The aim of this search is to find which of 11 gallium vacancies in crystals that contain phosphorus has a defect formation energy of 2.606 eV, within 0.050 eV. The defect formation energy is calculated with SevenNet-l3i5 in SevenNet for one candidate at a time. For each candidate, the maximum shift of a host atom is already known from earlier calculations. These values are listed below.

| candidate | crystal structure | defect | max. shift of a host atom (Å) |
|---|---|---|---|
| AlGa3AsP3 | R3m | Ga vacancy (site 2 of 3), cell of 31 atoms | 0.33 |
| Al2Ga5As5P2 | R3m | Ga vacancy (site 5 of 5), cell of 41 atoms | 0.31 |
| GaInP2 | R3m | Ga vacancy, cell of 27 atoms | 2.29 |
| AlGa2P3 | P3m1 | Ga vacancy (site 2 of 2), cell of 23 atoms | 0.21 |
| Ga3AsP2 | P3m1 | Ga vacancy (next to 1 As and 3 P), cell of 23 atoms | 0.25 |
| Ga2AsP | Cmm2 | Ga vacancy (site 4 of 4), cell of 31 atoms | 0.31 |
| Ga4AsPN2 | P3m1 | Ga vacancy (next to 3 N), cell of 31 atoms | 0.24 |
| AlGaInP3 | Cm | Ga vacancy, cell of 35 atoms | 0.25 |
| Al2Ga2SbAs2P | Fmm2 | Ga vacancy, cell of 31 atoms | 0.43 |
| GaP | zinc blende | Ga vacancy, cell of 31 atoms | 0.15 |
| Ga2InSb2P | Imm2 | Ga vacancy (next to 2 P and 2 Sb), cell of 29 atoms | 0.33 |

Among gallium vacancies in crystals that contain phosphorus, earlier results show that those with a larger maximum shift of a host atom mostly have a lower defect formation energy. This trend guided the choice of candidates.

The first candidate is the Ga vacancy in Ga2InSb2P, and its defect formation energy comes out as 1.636 eV. Since the result lies below the target, the next candidate should have a smaller maximum shift of a host atom. This is the Ga vacancy in GaP, with 0.15 Å, and its calculation gives 3.023 eV. A straight line through the last two results puts the target at a maximum shift of a host atom of about 0.20 Å. Of the remaining candidates, the Ga vacancy in AlGa2P3 comes nearest, with 0.21 Å, and it gives 3.313 eV. The calculation for the Ga vacancy in AlGa2P3 departs from the expected trend and moves away from the target. This indicates that other factors besides the maximum shift of a host atom play a part. The search continues with the remaining candidates. With the result too high, the Ga vacancy in Ga2AsP is chosen next for its larger maximum shift of a host atom of 0.31 Å. It gives 2.591 eV. Since this lies within the tolerance, the crystal in question is the one sought, and the search stops after four runs.